Which of 11 crystals that contain aluminium has a formation energy of −0.607 eV/atom, within 0.100 eV/atom? To find out, the formation energy is calculated for one candidate at a time with PBE in GPAW. The mean atomic mass is already known for every candidate, and the table below lists it.

| candidate | mean atomic mass (u) |
|---|---|
| ScAlCO (P6_3mc) | 24.99 |
| Ta3AlCo8 (C2/m) | 86.77 |
| AlIn2SbAs2 (P3m1) | 88.04 |
| Al2RhRu (Heusler) | 64.49 |
| Sr2NbAlO6 (P4/mmm) | 39.11 |
| ZnAl2O4 (spinel) | 26.19 |
| Al2Se3 (Cc) | 58.18 |
| AlGa3Sb3As (P3m1) | 84.54 |
| Hf2AlGa (Cmmm) | 113.42 |
| Al5Co (P4/mmm) | 32.31 |
| AlGaS3 (R3c) | 38.58 |

Earlier results for crystals that contain aluminium show that those with a higher mean atomic mass mostly have a higher formation energy as well. This trend guides the choice of which candidate to try next. The search begins with ScAlCO, which yields −1.738 eV/atom. Because the last value is too low, the next candidate should have a higher mean atomic mass. Al2RhRu, at 64.49 u, is chosen and yields −0.882 eV/atom. Drawing a straight line through the two latest results, we expect the target near a mean atomic mass of 77.18 u. The closest remaining candidate is AlGa3Sb3As (84.54 u), which yields −0.185 eV/atom. At this point the search comes to an end without finding the crystal it was after. Both the guiding rule and the earlier results indicate a mean atomic mass between 64.49 u and 84.54 u, but among the candidates not yet tried there is none whose mean atomic mass lies between these bounds. The closest of the computed values was that of Al2RhRu, namely −0.882 eV/atom.